Out of 13 crystals of three elements, we want the one with an effective electron mass of 1.0 mₑ, within 0.1 mₑ. Calculations use WC in SIESTA and treat one candidate at a time.

The minimum direct gap of every candidate is already known from previous calculations. The values are collected here:

| candidate | structure | minimum direct gap (eV) |
|---|---|---|
| La2CrO6 | I-42m | 2.582 |
| Cs2IBr | Heusler | 4.219 |
| MgPbS2 | R3m | 1.717 |
| Sr2Br2O | Cmmm | 3.490 |
| Cd8Se3S5 | P3m1 | 0.680 |
| Al2SbAs | R3m | 0.502 |
| NaBiO2 | R-3m | 1.442 |
| LuScO3 | P3m1 | 3.941 |
| YIn2N3 | P-3m1 | 0.868 |
| Li7AgO4 | P2/m | 2.421 |
| TiSiC2 | P6_3mc | 1.187 |
| CdPbS2 | P3m1 | 1.786 |
| NaLiS2 | P3m1 | 1.071 |

Previous results for crystals of three elements indicate that the effective electron mass is mostly larger when the minimum direct gap is larger. That helps us choose among the candidates.

Our first candidate, YIn2N3, gives 0.1 mₑ. With the value too low, the next choice is LuScO3, which has a larger minimum direct gap of 3.941 eV and gives 1.0 mₑ. So this is the crystal we were looking for.